Using rigid-ion Morse in LAMMPS, the strain along [0001] under uniaxial stress was adjusted from run to run to bring the volume per atom of MgZnO2 (P3m1) to 11.958 Å³, within 0.010 Å³. The available settings are limited to -3, -1.5, 0, +1.5 and +3 %.

The first run, at -3 %, gives 11.736 Å³.

It is known that stretching a crystal usually gives it more volume. As the value at this point was too low, 0 % was chosen next and returned 11.843 Å³.

The last two runs, joined by a straight line, point to about +3.2 %. Taking the nearest available setting, +3 %, gives 11.954 Å³.

The value is accepted, being within the tolerance, and the search ends.